Sought is the biaxial strain in the (010) plane that brings the density of HfWO5 (Pmn2_1) to 7.698 g/cm³, to within 0.010 g/cm³, as calculated with LDA in VASP 6.6.1. Only the following settings are available: -1, -0.5, 0, +0.5 and +1 %.

To begin, 0 % is tried, giving 7.585 g/cm³. The value so far is too low. Since stretching a crystal usually lowers its density, the next setting is −1 %, which gives 7.699 g/cm³. This is within the tolerance, so the search ends here. By interpolation, the setting for exactly 7.698 g/cm³ is about −0.991 %.